Of 11 crystals that contain sulfur, which reaches a minimum direct gap of 1.59 eV (tolerance 0.05 eV)? Each candidate is calculated in turn with LDA in FLEUR MaX-R8.1. The crystal structures were relaxed beforehand with PBEsol. Candidates with their known mean atomic mass:

```
candidate,mean atomic mass (u)
MgHgS2 (P3m1),72
ZnS (P6_3mc),49
Cd2SeS (P-4m2),84
MgCdSeS (R3m),62
CuBS2 (I-42d),35
Zn3PbSe2S2 (Cmm2),78
Ga2S3 (R-3c),47
Zn2BeSeS2 (P3m1),47
BeHgS2 (P3m1),68
SnS (Pnma),75
Zn2SeS (R3m),60
```

The choice of candidate relies on earlier results for crystals that contain sulfur, in which a higher mean atomic mass mostly came with a smaller minimum direct gap.

The first candidate, Ga2S3, gives 0.63 eV. Since the value is below the target, CuBS2 follows, with its lower mean atomic mass of 35 u. It gives 1.62 eV. The target was 1.59 eV, and this crystal meets it. Search stopped after two runs.